Which of 10 films that contain aluminium has a band gap of 2.626 eV, to within 0.100 eV? The band gap is calculated with LDA in CP2K, one candidate at a time. The following table lists the mean nearest-neighbour distance of the candidates, as found in earlier calculations.

```
candidate,crystal structure,film,mean nearest-neighbour distance (Å)
AlInAs2(11-20),P3m1,6.2 Å,2.47
Al2In3(0001),–,"14 Å, Al at the surface",3.02
AlSb2As3(001),–,"8 Å, Sb at the surface",2.57
AlIn2P3(010),Cc,7.0 Å,2.38
AlIn2SbP2(010),Imm2,4.3 Å,2.45
AlMoSi(001),–,"8 Å, Al at the surface",2.56
AlCo(110),CsCl type,6.0 Å,2.38
AlN(110),zinc blende,6.2 Å,1.80
Al2Ge2O7(001),C2/c,13.7 Å,1.72
ZrAl3(100),I4/mmm,7.9 Å,2.73
```

We are guided by earlier results for films that contain aluminium: within this group, a larger mean nearest-neighbour distance mostly goes with a smaller band gap.

1. The first candidate is Al2Ge2O7(001), whose band gap comes out at 3.656 eV.
2. The result is above the target. The next candidate should have a larger mean nearest-neighbour distance, and AlN(110), at 1.80 Å, gives 2.690 eV.

That matches the target of 2.626 eV, so this crystal is the one sought.